I searched for the share of Ge replaced by Si at which the mean nearest-neighbour distance of Ge3N4 (P6_3/m) comes to 1.7432 Å, with a tolerance of 0.0020 Å, running PBE in VASP. I can only run the calculations at 0, 33.3, 50, 83.3 and 100 %, so the answer has to come from one of those settings.

I started at 0 % and got 1.8520 Å. With the first run placed at one end of the range of settings and its result too high, all remaining candidates lie on a single side. Among them, 50 % comes next, and it gives 1.7721 Å. A linear estimate from the last two runs gives roughly 68 %, so the next run was at 83.3 %, the closest I can do, with 1.7495 Å. Linearly, the last two runs point to about 93 %. I used 100 %, the nearest available setting, which comes out at 1.7443 Å. That falls inside the tolerance, and the search took four runs in total.